**A target band gap among crystals that contain oxygen**

We look for a band gap of 4.33 eV, to within 0.10 eV, among 11 crystals that contain oxygen, calculating the candidates one by one with HSE06+D4 in the unnamed plane-wave code. The crystal structures had been relaxed with PBE before these calculations.

For every candidate we already know the mean atomic mass, given in the following table.

```
candidate   structure  mean atomic mass (u)
AlGaIn2O6          Cm                  42.2
Be2AlGa3O8         Pm                  27.3
ZnSiO3            R-3                  28.3
GaCuSiO4           Cc                  32.2
BeGa2O4        P2_1/m                  30.4
SrCaO2           R-3m                  39.9
SiO2           rutile                  20.0
ZnSiO3           Ibam                  28.3
Cd2SiO4          Pbam                  45.3
Be2Al3GaO8         Pm                  21.2
BeAlGaO4       P2_1/m                  24.2
```

Within crystals that contain oxygen, earlier results show the mean atomic masses and band gaps mostly moving in opposite directions, with a higher mean atomic mass usually meaning a smaller band gap. This is what guides our choice.

Our first choice is ZnSiO3 (Ibam). Its band gap is 5.27 eV. To bring the result down, we choose BeGa2O4, whose mean atomic mass is higher at 30.4 u. The calculation gives 4.39 eV. Its value matches the target of 4.33 eV within the tolerance, so this is the crystal the search was meant to find.